Which of 12 crystals that contain indium has a shear modulus of 22 GPa, within 3 GPa? The search answers this by calculating one candidate at a time with PET-OMat-S in UPET. The formation energy of each candidate is known from earlier calculations. The table lists these values.

```
candidate	structure	formation energy (eV/atom)
Ga5InAs6	P3m1	-0.30
Zr2InCdNi	Cmmm	-0.31
Li4In2CoAg	R3m	-0.16
In3BP4	P-43m	-0.09
ScGaInN3	P3m1	-0.54
Al4GaIn3	Pm	0.12
Y2Sc2InN5	R-3m	-1.41
In4NiCu	P4/mmm	-0.08
Ga4In4SbAs5P2	Fmm2	-0.24
ScInN2	Amm2	-0.81
AlGa6In5Sb9As3	Cm	-0.16
AlGaInSbAs2	Pmm2	-0.24
```

The choice of candidates is guided by earlier results. For crystals that contain indium, those with a higher formation energy mostly have a lower shear modulus.

Candidate 1 is AlGaInSbAs2, with a shear modulus of 29 GPa. This is above the target. The next crystal is Li4In2CoAg, whose formation energy of -0.16 eV/atom is higher. It gives 21 GPa. This is within the tolerance. This crystal is the one sought.